# Finding the biaxial strain in the (001) plane that gives K3ZnH5 (I4/mcm) a chosen in-plane stress

This search looks for the biaxial strain in the (001) plane that gives K3ZnH5 (I4/mcm) an in-plane stress of 0.35 GPa, to within 0.05 GPa. Each run is a PET-MAD-S 1.6 calculation in UPET. Runs can be made at -1.5, -0.75, +0.75 and +1.5 % only.

At +1.5 %, the first result is 0.49 GPa. The last result was too high. In general, more stretching needs more tensile stress. This led to +0.75 % as the next setting, with a result of 0.25 GPa. No available setting met the tolerance. The target of 0.35 GPa lies between the results for +0.75 % and +1.5 %, but neither is close enough. The closer result came from +0.75 %, with 0.25 GPa. A straight line between the two results reaches 0.35 GPa at about +1.06 %.